## Going through crystals that contain magnesium to match a band gap

Which of 13 crystals that contain magnesium has a band gap of 3.4 eV, within 0.2 eV? To find out, we run r2SCAN calculations in the unnamed plane-wave code, one candidate per run. Here is the mean atomic mass of each candidate, which is already known:

| candidate | mean atomic mass (u) |
|---|---|
| BaMg2FeH8 (P-3m1) | 21 |
| MgSe (F-43m) | 52 |
| EuMg2Sb2 (P-3m1) | 89 |
| MgO2 (Pa-3) | 19 |
| MgTe (zinc blende) | 76 |
| MgCdSe2 (R-3m) | 74 |
| MgO (rock salt) | 20 |
| MgBe2Te3 (P3m1) | 71 |
| BaMgF4 (Cmc2_1) | 40 |
| MgH2 (Pbca) | 9 |
| MgTe (NiAs type) | 76 |
| ScAlMgO4 (R3m) | 23 |
| Mg2SO (R-3m) | 24 |

Here is what guides the choice: among crystals that contain magnesium, a higher mean atomic mass mostly goes with a smaller band gap, going by earlier results.

First up is MgTe (zinc blende), at 3.1 eV.

This undershoots. The search turns to MgBe2Te3, whose mean atomic mass is lower at 71 u. The result is 2.3 eV.

That didn't go as expected. With MgBe2Te3 we landed further from the target, so clearly the mean atomic mass isn't all that matters. Since the target is undershot, the next candidate is MgSe, whose mean atomic mass is lower at 52 u, and it returns 3.3 eV.

Finally, MgSe comes out at 3.3 eV, close enough to 3.4 eV, and we stop after three runs.